At which pressure does the volume per atom of ZrMoS4 (P2/m) come to 18.05 Å³, within 0.10 Å³? This is found out here by a series of calculations with rev-vdW-DF2, carried out in VASP. Runs are restricted to a fixed set of settings, namely 0, 2, 4 and 8 GPa.

To begin with, a calculation is made at 0 GPa. It gives 19.36 Å³. So far the result is too high. It is known that pressure lowers the volume per atom. Accordingly, 2 GPa is tried next, and 18.57 Å³ is obtained. By a linear estimate through the last two points, about 3.3 GPa would be needed. The run is therefore made at 4 GPa, the nearest available setting, and gives 18.00 Å³. This is within the tolerance, so the search is complete.